The band gap of TiGeO4 (Cmmm) as a function of pressure: locating a target value

Our question concerns TiGeO4 (Cmmm): which pressure yields a band gap of 3.24 eV within 0.01 eV? We proceed by running GLLB-SC calculations in GPAW 26.7.0. Note for reference: the atomic positions and cells were relaxed with PBEsol before these calculations were run. Since calculations could be done at 0, 2.5, 5 and 7.5 GPa only, the question must be answered among these values.

We begin at 0 GPa and obtain 3.18 eV. The first run used a setting at the end of the available range, and its result was too low. Only settings on one side therefore remain, and the next to try is 2.5 GPa, which gives 3.21 eV. Fitting a straight line to the last two runs puts the target at about 5.0 GPa. We take 5 GPa, as close as we can get, and find 3.24 eV. We have thus reached 3.24 eV within the tolerance, and the search finishes here.